Screening of crystals of space group Pm-3m that contain nitrogen for a target value of volume per atom

The aim is to identify which of 9 crystals of space group Pm-3m that contain nitrogen has a volume per atom of 11.5 Å³, within 0.3 Å³. The volume per atom is calculated for one candidate at a time with PET-OMat-S in UPET.

Known values of the mean atomic mass for all candidates are given in the following table.

| candidate | mean atomic mass (u) |
|---|---|
| Fe3NiN | 48.05 |
| Fe4N | 47.48 |
| In4CN3 | 64.16 |
| Ni3AgN | 59.59 |
| Zr3AlN | 62.93 |
| Zr3TiN4 | 47.20 |
| Mn3CuN | 48.47 |
| CdNi3N | 60.50 |
| Ba3BiN | 127.00 |

Earlier results for crystals of space group Pm-3m that contain nitrogen show that those with a higher mean atomic mass mostly have a larger volume per atom. This is used to guide the choice of candidates. Starting with In4CN3, a value of 13.3 Å³ was obtained. To bring the value down, the search moved to a lower mean atomic mass: Ni3AgN, with 59.59 u, gave 11.1 Å³. As the last result is too low, CdNi3N, with a higher mean atomic mass (60.50 u), was calculated next and gave 11.4 Å³. The target of 11.5 Å³ is thereby met within the tolerance, and this crystal is identified as the one sought.